### Searching films that contain arsenic for a given maximum atomic spin moment

We have 9 films that contain arsenic and want the one whose maximum atomic spin moment is 4.157 μB, give or take 0.100 μB. Using PBEsol in SIESTA, we compute the maximum atomic spin moment candidate by candidate. Earlier calculations give us the density of states near the Fermi level of every candidate, listed below.

```
candidate	crystal structure	film	DOS within 0.2 eV of the Fermi level (states/eV per atom)
NbMnAs2(11-20)	P-3m1	3.4 Å	0.500
MnNiAs2(11-20)	–	7 Å, Mn at the surface	0.718
KFe2As2(101)	I4/mmm	7.1 Å	0.779
BaCr2As2(101)	I4/mmm	11.4 Å	0.715
MnAs(100)	Pnma	8.1 Å	0.590
SrCo2As2(101)	I4/mmm	11.1 Å	0.751
Na2CdFeAs2(001)	P-4m2	7.2 Å	0.690
CaCo2As2(101)	–	7 Å, As at the surface	0.673
MnPtAs(110)	half-Heusler	10.5 Å	0.387
```

Earlier results give a guide for films that contain arsenic: when the density of states near the Fermi level is higher, the maximum atomic spin moment is mostly smaller. Starting with CaCo2As2(101), we get 0.001 μB. That is too low, so next we take a crystal with a lower density of states near the Fermi level: MnPtAs(110), whose density of states near the Fermi level is 0.387 states/eV per atom. It gives 4.185 μB. Close enough to 4.157 μB. This crystal is the one we were after.